At which biaxial strain in the (0001) plane does Ti2ZnGeO6 (R3) attain a band gap of 1.737 eV, within a tolerance of 0.020 eV? Calculations with HSE03 in the unnamed plane-wave code are used to answer this. The geometries were taken from an earlier relaxation carried out with r2SCAN. Runs can be carried out at -3, -2, -1 and 0 % only.

The first run, at 0 %, gives 2.220 eV.

With the first run placed at the limit of the range and its value above the target, the choice of direction is fixed. The workflow proceeds to -2 %, for which the result is 1.868 eV.

On a linear estimate from the last two runs, the target lies near -2.7 %. The closest setting available is -3 %, and the result there is 1.732 eV.

This is sufficiently close to 1.737 eV, and the search concludes at this point.